The question was which biaxial strain in the (100) plane brings the in-plane stress of Co5Ir (Amm2) to -4.8 GPa, give or take 0.8 GPa. I answered it with SevenNet-l3i5 runs in SevenNet. We can only run it at -2, -1, +1 and +2 %.

The starting point was +1 %, which gave 3.7 GPa. We are too high at this point. It is known that more stretching needs more tensile stress. That points to -2 %, which gives -9.2 GPa.

A straight line through the last two runs reaches the target at about -1.0 %. The nearest available setting is -1 %. It gave -4.3 GPa. This lies within the tolerance of the target. The search took three runs.